Finding the thickness of a film with (111) faces that gives K2Te (antifluorite) a chosen minimum direct gap

This search looks for the thickness of a film with (111) faces that gives K2Te (antifluorite) a minimum direct gap of 2.085 eV, to within 0.004 eV. Each run is a PBEsol calculation in PySCF. Structure relaxation was done earlier, with r2SCAN. The possible settings are 4.8, 9.5, 14.3 and 19 Å. Values between them were not calculated.

The first run, at 9.5 Å, gives 2.109 eV. This lies above the target. To find the direction, a run at 14.3 Å follows. It yields 2.084 eV. The result lies within the tolerance. No further runs were needed.